## Target in-plane stress of Cr4AlCuS8 (F-43m) via control of biaxial strain in the (001) plane

Objective: find the biaxial strain in the (001) plane at which the in-plane stress of Cr4AlCuS8 (F-43m) reaches 0.95 GPa within 0.20 GPa. Each run is a PBE calculation in the unnamed code. Runs are available only at the following settings: -1.5, -0.75, +0.75 and +1.5 %.

Run 1, at -1.5 %: -2.25 GPa. As more stretching needs more tensile stress, a value that is too low indicates on which side to continue. The next run uses +0.75 % and yields 1.06 GPa. The search is terminated: the tolerance is satisfied after two runs.